This section determines the biaxial strain in the (0001) plane for which the volume per atom of Si4Ge7Sn3 (R3m) is 25.666 Å³ within 0.040 Å³. All runs use PBE in CP2K. Runs are available at 0, +0.5, +1 and +1.5 % and at no intermediate or further settings.

The first calculation is done at 0 % and gives 25.353 Å³. The result so far is too low. Since stretching a crystal usually gives it more volume, the next run used +1 %, which gave 25.764 Å³.

The next setting, +0.5 %, lies between 0 % and +1 %, where the results are on either side of the target. It gives 25.558 Å³. The search ends without a setting that fits. Between +0.5 % and +1 %, two neighbouring settings, the result passes 25.666 Å³, yet neither is close enough. The best is +1 % at 25.764 Å³. Interpolating linearly gives about +0.76 % for the target.